### Finding the pressure that gives Li2TaNbO6 (R-3) a chosen lattice parameter c

Which pressure gives Li2TaNbO6 (R-3) a lattice parameter c of 13.779 Å, within 0.010 Å? We find out by calculation with PBE in VASP. Runs are available only at 0, 3, 6, 9 and 12 GPa.

The search starts at 6 GPa, which gives 13.720 Å. At this point the value is too low. A known fact helps here: pressure usually shortens the lattice parameters. It points the search toward 3 GPa. The value for 3 GPa is 13.782 Å. This falls within the tolerance. No further runs are needed.